Calculations with PBEsol, carried out in Quantum ESPRESSO 7.5, are used to find the pressure at which TiS2 (I-42d) has a density of 2.716 g/cm³, to within 0.010 g/cm³. At settings other than 0, 0.5, 1 and 1.5 GPa, no runs could be done.

The first run, at 0 GPa, gives 2.557 g/cm³. The current result is too low, and pressure raises the density. This fixes the side on which the next setting is chosen. At 0.5 GPa the calculation gives 2.646 g/cm³. A linear estimate from the last two results places the target near 0.89 GPa. The run is made at 1 GPa, the closest available setting, and yields 2.712 g/cm³. Since this value satisfies the tolerance, the search terminates after three runs.

The runs described above are listed below in the order in which they were carried out.

```json
[
  {"pressure (GPa)": 0, "density (g/cm³)": 2.557},
  {"pressure (GPa)": 0.5, "density (g/cm³)": 2.646},
  {"pressure (GPa)": 1, "density (g/cm³)": 2.712}
]
```